### Biaxial strain in the (110) plane and the volume per atom of ScSb (rock salt)

For ScSb (rock salt), we look for the biaxial strain in the (110) plane at which the volume per atom equals 24.37 Å³ within a tolerance of 0.03 Å³. The answer is found by running PBEsol calculations in GPAW at several settings. Runs can be carried out at -1, -0.5, 0, +0.5 and +1 % and at no other settings.

A first calculation at +0.5 % returns 24.50 Å³. The value so far was too high, and since stretching a crystal usually gives it more volume, the search moved to −0.5 %, which gave 24.20 Å³. From a straight line through the previous two points, the target should lie at about +0.07 %. The run at 0 %, the closest setting available, returns 24.35 Å³. With this the search was complete, since the result is within the tolerance.